# Selecting among crystals that contain cadmium by elastic constant C12

This section follows a search through 11 crystals that contain cadmium for an elastic constant C12 of 147 GPa, with a tolerance of 5 GPa, where each candidate was calculated in turn with PET-OMat-S in UPET.

Previous calculations supply the mean nearest-neighbour distance for all candidates, listed in the table that follows.

```
candidate	structure	mean nearest-neighbour distance (Å)
CdAl2O4	spinel	1.986
MnBe3CdAu3	R3	2.467
CdCuAgSnSe4	I-4	2.517
Y2CdSe4	spinel	2.748
MgCdHgTe3	P3m1	2.848
Cd5HgTeSe5	P3m1	2.706
NaCdCuTe2	P-4m2	2.861
In2CdS4	spinel	2.595
CdZnS2	R3m	2.411
CdCo2Ge	Heusler	2.604
Zn4CdO5	I-4m2	2.028
```

The choice of candidates was guided by a trend seen earlier for crystals that contain cadmium: where the mean nearest-neighbour distance is larger, the elastic constant C12 is mostly lower. Starting with CdZnS2, the calculation yields 40 GPa. To raise the value, the search moves to a smaller mean nearest-neighbour distance and takes CdAl2O4 (1.986 Å), which gives 150 GPa. The value is close enough to 147 GPa to identify this crystal as the one sought, after two runs.